**Finding the biaxial strain in the (001) plane that gives Si3Ge4Sn (P-43m) a chosen in-plane stress**

To find the biaxial strain in the (001) plane for which the in-plane stress of Si3Ge4Sn (P-43m) is 1.873 GPa (within 0.200 GPa), I ran a series of PBEsol calculations in GPAW. Only -2, -1, +1 and +2 % can be used as settings.

Starting at −2 %, I obtain −2.754 GPa. At this point the result was too low. It is known that more stretching needs more tensile stress, so the next run used +1 % and gave 1.244 GPa.

That moved the result toward the target without reaching it, so the next run was further along, at +2 %. It yields 2.391 GPa. No available setting meets the tolerance. The target of 1.873 GPa lies between the results for +1 % and +2 %, which are neighbouring settings, but neither is close enough. The closer of the two is +2 %, with 2.391 GPa. A straight line between the two results reaches the target at about +1.5 %.